The question addressed was at what strain along [0001] under uniaxial stress the density of AlFeBi2O6 (R3) would be 8.51 g/cm³, with a tolerance of 0.01 g/cm³. It was answered by a series of PBEsol calculations in VASP. The calculations were restricted to -1.5, -1, -0.5 and 0 %, and no other settings were available.

At 0 %, the initial calculation yielded 8.45 g/cm³. The current value was too low, and because stretching a crystal usually lowers its density, the search turned to the side this implied. At -1 % the result was 8.51 g/cm³. As this was within the tolerance, the search stopped at that point.